Finding the share of Pb replaced by Sn that gives PbI2 (CdI2 type) the wanted maximum zone-centre vibration frequency

To find at which share of Pb replaced by Sn the maximum zone-centre vibration frequency of PbI2 (CdI2 type) comes to 138 cm⁻¹, within 1 cm⁻¹, we ran calculations with PBE+D3(BJ) in VASP. The available settings are limited to 0, 25, 50, 75 and 100 %, and no runs are possible between or beyond them.

We start at 25 %, which gives 122 cm⁻¹. The value is too low, and a single run does not indicate the direction. A second run at 0 % therefore follows, and it gives 111 cm⁻¹. A linear estimate from the last two runs puts the target at about 61 %. We run the nearest available setting, 50 %, and get 129 cm⁻¹. From the last two runs, a linear estimate places the target near 75 %. The run at 75 %, the nearest available setting, gives 135 cm⁻¹. The value approached the target without reaching it, so the next run moves on to 100 %. It gives 138 cm⁻¹. That is within the accepted range of the target, so the search finishes here.